Problem: 9 crystals that contain nitrogen are candidates for an effective hole mass of 0.68 mₑ, within 0.01 mₑ. We calculate them one by one with revPBE in SIESTA 5.4.2. All crystal structures had first been relaxed with PBE. From earlier calculations, the candidates have the following values of minimum direct gap.

| candidate | minimum direct gap (eV) |
|---|---|
| B6Sb5N (P31m) | 0.7 |
| LaSc2In2N5 (R3m) | 1.3 |
| YSc2In2N5 (R3m) | 1.8 |
| Sc2AlIn2N5 (R3m) | 2.1 |
| Y2ScBN4 (Cm) | 1.8 |
| YSc4GaN6 (C2) | 1.4 |
| YSc4InN6 (C2) | 1.5 |
| Sc2AlN3 (C2/m) | 1.0 |
| AlGaInN3 (Cm) | 1.3 |

For crystals that contain nitrogen, earlier results show that those with a larger minimum direct gap mostly have a larger effective hole mass, so the choice follows minimum direct gap.

Calculating YSc4GaN6 first yields an effective hole mass of 0.40 mₑ.

Too low, so the next pick has a larger minimum direct gap: YSc2In2N5, 1.8 eV, giving 0.43 mₑ.

To bring the value up, we choose a larger minimum direct gap. Sc2AlIn2N5 has 2.1 eV and gives 0.69 mₑ.

Its value matches 0.68 mₑ within the tolerance, so this is the crystal looked for.